Crystals that contain hafnium with a prescribed bulk modulus

Calculations with PBE in VASP, one candidate at a time, are to find which of 15 crystals that contain hafnium has a bulk modulus of 264 GPa within 6 GPa. The volume per atom of each candidate, known from earlier calculations, is listed below.

| candidate | structure | volume per atom (Å³) |
|---|---|---|
| Hf5SiN8 | F-43m | 12.5 |
| HfW | Cmmm | 18.4 |
| ScHfRu2 | P4/mmm | 16.8 |
| HfTi2Si3C6 | P31m | 12.2 |
| Ba2HfO4 | I4/mmm | 17.1 |
| HfTi2N3 | I4/mmm | 10.4 |
| Hf3SiO8 | P-43m | 10.5 |
| ZrHfTiSiO8 | I-4m2 | 11.8 |
| ZrHf3N4 | Pm-3m | 11.8 |
| Mg4HfN4 | P-43m | 13.2 |
| HfAl3 | I4/mmm | 17.2 |
| Hf2SiSnO8 | Cmm2 | 11.4 |
| Hf4CN | Cmmm | 15.9 |
| Hf2SiGeO8 | Cmmm | 10.8 |
| HfWC | P3m1 | 14.1 |

For crystals that contain hafnium, earlier results show that a larger volume per atom mostly goes with a lower bulk modulus, and this guides the choice.

For Mg4HfN4, the first candidate, the bulk modulus comes out as 131 GPa. This result is too low, so a crystal with a smaller volume per atom is taken next: Hf3SiO8, with a volume per atom of 10.5 Å³. It gives 235 GPa. The result is too low, which points to a smaller volume per atom. The next candidate is therefore HfTi2N3, with a volume per atom of 10.4 Å³, and it gives 262 GPa. This crystal matches the target, and the search ends here.